Here I try to find, out of 14 crystals of space group C2/m that contain oxygen, one whose transverse speed of sound is 3.3 km/s within 0.1 km/s. Each candidate is calculated separately with SevenNet-0 in SevenNet. The volume per atom of each candidate is known from earlier calculations and is listed below.

| candidate | volume per atom (Å³) |
|---|---|
| Fe2Sb2O7 | 14.590 |
| NaLi3H8Cl4O4 | 12.281 |
| Bi4AsIO4 | 20.566 |
| Si2GePbO8 | 9.944 |
| Na3LiH8Cl4O4 | 13.707 |
| Bi4PIO4 | 19.776 |
| Ca2HfRuO6 | 12.485 |
| GeO2 | 10.277 |
| Bi4SbIO4 | 21.860 |
| ThZr2O6 | 15.071 |
| AlGa2Cu3O6 | 10.972 |
| Mg5HgO6 | 10.626 |
| Hf5As5O2 | 17.657 |
| Cd4SiSnO8 | 13.527 |

I chose candidates with this in mind: among crystals of space group C2/m that contain oxygen, earlier results show that the transverse speed of sound is mostly lower where the volume per atom is larger.

Starting with Bi4AsIO4, I obtain a transverse speed of sound of 1.7 km/s. The result is too low. I move to a smaller volume per atom and try NaLi3H8Cl4O4 (12.281 Å³), which gives 2.5 km/s. To bring the value up, I pick Si2GePbO8, with a smaller volume per atom (9.944 Å³), and get 3.9 km/s. A linear estimate from the last two results points to a volume per atom near 10.946 Å³. The closest remaining candidate is AlGa2Cu3O6, at 10.972 Å³, which gives 3.1 km/s. The last two results, joined by a straight line, suggest a volume per atom of about 10.715 Å³. I take Mg5HgO6 (10.626 Å³) as the nearest candidate left and get 3.2 km/s. So this crystal is the one I was looking for, found after five runs.